The question here is which pressure brings the lattice parameter c of LiGaCo2O4 (C2/m) to 5.042 Å, within 0.006 Å. We answer it with PBEsol calculations in the unnamed code. The possible settings are 0, 4, 8 and 16 GPa. Runs at other values are not an option.

The search opens at 0 GPa, with a result of 5.057 Å. The value so far is too high. Since pressure usually shortens the lattice parameters, the next setting to try is 4 GPa, which gives 5.043 Å. This meets the target of 5.042 Å within the tolerance, so no further runs are needed. In all, the search took two runs.